Calculations with PET-OMAD-S, carried out in UPET, are used to find the biaxial strain in the (100) plane at which AgW6 (Fmmm) has a volume per atom of 15.602 Å³, to within 0.020 Å³. At settings other than -1.6, -0.8, 0, +0.8 and +1.6 %, no runs could be done.

The search begins at 0 %, where the result is 15.821 Å³. The current result is too high, and stretching a crystal usually gives it more volume. This fixes the side on which the next setting is chosen. At -1.6 % the calculation gives 15.589 Å³. This result is close enough to the target of 15.602 Å³, so the search stops here, after two runs in total. Between the runs, exactly 15.602 Å³ is reached at an interpolated setting of about -1.510 %.